Which of the crystals that contain germanium reaches a given effective hole mass

This part of the data set asks which of 12 crystals that contain germanium has an effective hole mass of 1.09 mₑ, within 0.04 mₑ. The effective hole mass is calculated for one candidate at a time with r2SCAN+rVV10 in VASP. The calculations use structures that had first been relaxed with rev-vdW-DF2.

Listed below is the band gap for each candidate, known from calculations carried out earlier.

| candidate | structure | band gap (eV) |
|---|---|---|
| GeS | Cmcm | 0.5 |
| GeSnS4 | P-3m1 | 0.8 |
| GeSn3Se5S3 | P3m1 | 0.3 |
| BaGeBr4 | P4/nmm | 2.6 |
| Ge2Sb2Te4S | R3m | 0.4 |
| Ge3SnSe4 | P2_1/m | 0.6 |
| Ge2SbSe2I3 | Cmcm | 0.7 |
| Ge3SnTe2Se2 | Pm | 0.4 |
| Ge2BiAsTe5 | P3m1 | 0.3 |
| Ge3SnTe2S2 | Pm | 0.6 |
| Ge2Bi3SbTe8 | Pm | 0.6 |
| Ge2Sb2S5 | P-3m1 | 0.5 |

Among crystals that contain germanium, earlier results suggest that a larger band gap mostly goes with a larger effective hole mass. The search uses this to choose the next candidate.

The search starts with GeS, whose effective hole mass turns out to be 0.13 mₑ. The last result is too low, so a crystal with a larger band gap is next: BaGeBr4, whose band gap is 2.6 eV. It gives 1.07 mₑ. This crystal fits the search, and no further candidates are needed.